Matching a target maximum zone-centre phonon frequency without LO shift across crystals that contain tantalum

Among 9 crystals that contain tantalum, we look for a maximum zone-centre phonon frequency without LO shift of 546.34 cm⁻¹, within 30.00 cm⁻¹. One candidate at a time, PBE calculations in VASP give the maximum zone-centre phonon frequency without LO shift.

Earlier calculations give the mean nearest-neighbour distance for every candidate, as the following table shows.

```
candidate           mean nearest-neighbour distance (Å)
TaCo2Ag (P4/mmm)                                  2.626
ScTaGe2O6 (Fm-3m)                                 2.160
TaCo2Rh (P4/mmm)                                  2.631
LaTaSi2O8 (I-4m2)                                 1.755
Ta2Ir (I4/mcm)                                    2.697
HfTa3C4 (Pm-3m)                                   2.257
TaTl3Se4 (I-43m)                                  2.746
TaRu3 (Cu3Au type)                                2.756
TiTaAl2 (P4/mmm)                                  2.829
```

The choice of candidates follows earlier results for crystals that contain tantalum, in which those with a larger mean nearest-neighbour distance mostly show a lower maximum zone-centre phonon frequency without LO shift.

The first candidate is TaRu3, and its maximum zone-centre phonon frequency without LO shift comes out as 196.75 cm⁻¹.

The result is too low. Next comes ScTaGe2O6, whose mean nearest-neighbour distance is smaller at 2.160 Å, and it yields 880.67 cm⁻¹.

Since the value is too high, we try TaCo2Ag, which has a larger mean nearest-neighbour distance (2.626 Å). It gives 252.16 cm⁻¹.

This is too low, so we move to a crystal with a smaller mean nearest-neighbour distance: HfTa3C4, with 2.257 Å. It gives 645.47 cm⁻¹.

After four runs, no remaining candidate has a mean nearest-neighbour distance between 2.257 Å and 2.626 Å, which is where the results and the search rule put the wanted crystal. The closest result comes from HfTa3C4, with 645.47 cm⁻¹.